**Searching crystals that contain silicon for a target band gap**

Which of 10 crystals that contain silicon has a band gap of 4.71 eV, to within 0.20 eV? We calculate the band gap one candidate at a time with HSE06 in VASP 6.6.1. Before these calculations, all structures had been relaxed with PBE.

The known mean atomic mass of each candidate is given in the following table.

| candidate | mean atomic mass (u) |
|---|---|
| SiGe5Sb8 (Pm) | 97.5 |
| ZrSiN2O (Cc) | 32.7 |
| LuYSi2O7 (C2) | 39.3 |
| Si3Ge3N8 (Imm2) | 29.6 |
| SiGe2Sn3O12 (P2) | 40.1 |
| HfSiSe (P4/nmm) | 95.2 |
| CrSi2 (P6_222) | 36.1 |
| SiGe7Sn2C10 (C2) | 44.7 |
| Si3N4 (Fd-3m) | 20.0 |
| Si5Ge3 (Pm) | 44.8 |

Earlier results for crystals that contain silicon show that those with a higher mean atomic mass mostly have a smaller band gap. This guides the choice of candidates. The first candidate is CrSi2, and its band gap comes out as 1.40 eV. This is too low, so we go to a crystal with a lower mean atomic mass: Si3N4, whose mean atomic mass is 20.0 u. It gives 4.67 eV. This crystal is the one we were looking for.